Which of 12 crystals of space group Fm-3m that contain selenium has a density of 6.42 g/cm³? A deviation of up to 0.10 g/cm³ is accepted. The density is computed with PBE in VASP, for one crystal after another.

The search uses the known mean atomic mass of each candidate, given below.

| candidate | mean atomic mass (u) |
|---|---|
| ZnSe7 | 77.3 |
| SeBr2Cl6 | 50.2 |
| TiGeSn2Se6 | 83.2 |
| GaSe3 | 76.7 |
| BeSe3 | 61.5 |
| MoSe3 | 83.2 |
| Ti3Se | 55.6 |
| ZnSe3 | 75.6 |
| Ca2SiSe6 | 64.7 |
| AsSe3 | 78.0 |
| Si2SnSe6 | 72.1 |
| Ca7Se | 44.9 |

The choice of candidates is guided by earlier results for crystals of space group Fm-3m that contain selenium. In these, the density is mostly higher when the mean atomic mass is higher.

Candidate one is Si2SnSe6. It yields 4.63 g/cm³. The result lies below the target. The search moves to a higher mean atomic mass. The next candidate is MoSe3, with 83.2 u. It yields 7.91 g/cm³. From the two latest results, a linear estimate puts the target at a mean atomic mass of 78.2 u. The next candidate is AsSe3, whose mean atomic mass is 78.0 u. The calculation gives 6.41 g/cm³. This crystal meets the tolerance. The search among candidates is complete.